Looking through crystals of four elements for a crystal of the right mean nearest-neighbour distance

The task is to pick, from 12 crystals of four elements, a crystal whose mean nearest-neighbour distance is 2.212 Å, within 0.020 Å. The mean nearest-neighbour distance is computed with TPSS in VASP 6.6.1, one candidate after another.

The table below lists the mean atomic mass of each candidate, which is known in advance.

```
candidate   structure  mean atomic mass (u)
ZnGa4CdO8       F-43m                  41.8
Ti2NbVN4          R3m                  37.0
MgSnAsP    I2_12_12_1                  62.2
MgSn2TeO6       Fm-3m                  48.5
TiTaIrMo        F-43m                 129.2
AlGaIn2N4          Pm                  47.8
PdPtSiGe       Pmc2_1                 100.6
Ta2W3MoN6        Amm2                  91.1
HfMoN2F2        P-4m2                  56.7
Al2InAsP2        P3m1                  50.9
GaIn3AsN3        Amm2                  66.4
BaCaHf2O6        Amm2                  63.0
```

For crystals of four elements, earlier results show that those with a higher mean atomic mass mostly have a larger mean nearest-neighbour distance. That helps decide which candidate to try next.

For the first calculation I took AlGaIn2N4. The result is 1.974 Å. This is too low. Going to a higher mean atomic mass leads to GaIn3AsN3, at 66.4 u, which gives 2.142 Å. Since the result is too low, I moved to a crystal with a higher mean atomic mass, namely Ta2W3MoN6 (91.1 u), which gives 2.200 Å. So this is the one, and the search ends after three runs.